Which share of Si replaced by Ge puts the mean nearest-neighbour distance of Si (diamond) at 2.3382 Å, allowing 0.0020 Å either way? Runs with LDA in CP2K 2026.2 provide the answer. The calculations could be run only at 0, 25, 50, 75 and 100 %.

The first run, at 50 %, gives 2.3735 Å. So far the value is too high. To learn which way to move, we also run at 100 %. That gives 2.4208 Å. The change went the wrong way. The next run reverses course to 0 %. It returns 2.3338 Å. The runs at 0 % and 50 % bracket the target. A run at 25 %, in between, gives 2.3462 Å. No setting hits the target. The results for 0 % and 25 %, two neighbouring settings, bracket 2.3382 Å. Both miss by more than the tolerance. The nearest is 0 %, which gives 2.3338 Å. Drawing a straight line between the two results puts the target at roughly 9 %.